Searching crystals that contain vanadium for a given formation energy

The aim is to find, among 11 crystals that contain vanadium, a crystal whose formation energy is -0.5428 eV/atom to within 0.1000 eV/atom. Candidates were calculated one after another using PBE in VASP. The table below gives, for each candidate, the mean nearest-neighbour distance obtained in earlier calculations.

```
candidate,structure,mean nearest-neighbour distance (Å)
TiVMnCo,P4mm,2.509
Hf3VCN3,Amm2,2.211
VAuO2,R-3m,2.160
NbVW2,P2/m,2.716
Sr2VGaO6,P4/mmm,2.059
TaVO4,Cmmm,2.003
NbV2Si6,C222,2.506
Zr4V4ReW3,C2/m,2.783
V2CdP4O14,P-1,1.611
ZrHf2VO8,Pmm2,2.029
TiNbVN3,C2/c,2.091
```

Within crystals that contain vanadium, the mean nearest-neighbour distance and the formation energy have mostly risen together in earlier results, those with a larger mean nearest-neighbour distance having a higher formation energy. The next candidate is chosen accordingly. The first candidate is Sr2VGaO6, whose formation energy comes out as -2.4982 eV/atom. The next candidate is NbVW2, selected for its larger mean nearest-neighbour distance of 2.716 Å, since the previous value was too low. Its result is -0.0432 eV/atom. Linear estimate from the last two points: target at a mean nearest-neighbour distance of about 2.582 Å. Closest remaining candidate: TiVMnCo, at 2.509 Å. Result: -0.2961 eV/atom. Linear estimate from the last two results: a mean nearest-neighbour distance of about 2.307 Å. The closest remaining candidate is Hf3VCN3, at 2.211 Å. It gives -1.4048 eV/atom. The last two results define a straight line. It reaches the target at a mean nearest-neighbour distance of about 2.443 Å. Among those left, NbV2Si6 is closest, at 2.506 Å, and gives -0.4881 eV/atom. The result falls within the tolerance, so this crystal is the one that was looked for, and the search ends after five runs.